This section looks among 14 crystals that contain tin for one whose effective hole mass lies within 0.10 mₑ of 2.78 mₑ. Each candidate was calculated in turn with PBEsol in VASP. The band gap of each candidate is known from earlier calculations and is listed in the following table.

```
candidate    structure  band gap (eV)
TiSnO4              C2          2.288
Sn2O3           P2_1/c          1.214
GeSn5C6           P31m          1.223
Hf4Zn3SnO12       Im-3          3.533
Cs2SnPbI6         P4/m          0.739
Sn3PbF8          Pm-3m          3.156
MgSn3O4             Pm          0.906
Mg2SnS3           Immm          0.872
SiSnC2             R3m          0.873
TiSiSn2O8          P-1          1.835
ZrSiSn2O8         Cmm2          1.984
Si4SnC5            I-4          1.535
HfSnN2F2         P-4m2          1.608
ZrTiPd2Sn2       P-4m2          0.490
```

Among crystals that contain tin, a larger band gap has mostly gone with a larger effective hole mass in earlier results. This guided the choice of candidates. A first calculation for ZrSiSn2O8 gave 1.67 mₑ. This is too low, so I turned to a crystal with a larger band gap: Sn3PbF8, whose band gap is 3.156 eV. It gave 2.84 mₑ. This crystal is the one that was sought, and the search ended after two runs.